This search determines which of 12 crystals of four elements reaches a Young's modulus of 202.40 GPa within 8.00 GPa. The Young's modulus is obtained with SevenNet-l3i5 in SevenNet 0.13.0, for one candidate per run. Table: formation energy of each candidate, taken from earlier calculations.

```
candidate	structure	formation energy (eV/atom)
ZrHf4SnO12	I222	-2.922
Lu4MgHgS8	F-43m	-1.710
NaYSn2O6	P4/mmm	-1.983
MnCoBi2Sb2	Pm	0.013
Sr2RuPbO6	P4/mmm	-1.636
ZrHf2SnO8	Cmmm	-2.987
GaIn5As5P	Cm	-0.251
Ba3ZrHf2O9	P4/mmm	-3.331
Ba3HfNb2O9	P4/mmm	-2.956
AlGa2Sb2As	P3m1	-0.203
Si5Ge2SnC4	Cm	0.279
InCoAu2Bi	P3m1	0.169
```

For crystals of four elements, earlier results indicate that formation energy and Young's modulus mostly move in opposite directions: a higher formation energy goes with a lower Young's modulus. This relation is used to select candidates. The search begins with ZrHf4SnO12, which gives 32.39 GPa. To raise the result, Ba3ZrHf2O9 is chosen, whose formation energy is lower (-3.331 eV/atom). Its value is 236.05 GPa. Joining the last two results by a straight line gives a formation energy of about -3.263 eV/atom for the target. The closest candidate left is ZrHf2SnO8, at -2.987 eV/atom, which yields 232.10 GPa. To lower the result, Ba3HfNb2O9 is chosen, whose formation energy is higher (-2.956 eV/atom). Its value is 206.62 GPa. The result agrees with the target of 202.40 GPa within the tolerance. This crystal is therefore the one sought, found after four runs.